Problem: at which pressure does the volume per atom of ScNbO4 (P-4m2) reach 10.886 Å³, within 0.030 Å³? We answer this with PBE calculations in CP2K 2026.2. Calculations are available only at the following settings: 0, 3, 6 and 12 GPa.

At 3 GPa, the first result is 10.674 Å³. Recall that pressure lowers the volume per atom. The value so far being too low, the next run takes 0 GPa, and the result is 10.868 Å³. Here the result meets the target within the tolerance, and the search is complete after two runs.